### Finding the pressure at which CsPt2Se3 (R-3m) reaches a target volume per atom

The volume per atom of CsPt2Se3 (R-3m) is to be brought to 25.195 Å³, within 0.200 Å³. The required pressure is found by runs with PBE, done in GPAW. Only the settings 0, 2, 4 and 6 GPa are available for runs.

First, 0 GPa is tried. It gives 29.960 Å³.

2 GPa is chosen next. The reason is that the current value is too high and pressure lowers the volume per atom. The run at 2 GPa gives 27.756 Å³.

A straight line through the last two results points to about 4.3 GPa. The closest available setting, 4 GPa, gives 26.314 Å³.

The last two runs are joined by a straight line. It meets the target at about 5.6 GPa. At 6 GPa, the nearest setting, 25.225 Å³ is found.

With this, the tolerance is met after four runs. No further runs are made.